We seek the pressure at which MoSi2 (I4/mmm) attains a maximum zone-centre phonon frequency without LO shift of 453.0 cm⁻¹, within 2.0 cm⁻¹, using PET-OMAD-S calculations in UPET. Calculations are, however, available only at 0, 5, 10 and 15 GPa, so the answer must be drawn from these settings alone.

The first run, at 0 GPa, gives 411.5 cm⁻¹. At the extreme setting tried first, the value came out too low. This leaves only the settings on one side of it, and of these 5 GPa is the next to be tried, yielding 425.3 cm⁻¹. On a linear estimate, the target should be met at approximately 15.0 GPa. The closest setting on offer is 15 GPa, and there the result is 451.6 cm⁻¹. As this is within the tolerance of the target, the search is complete, having required three runs in all.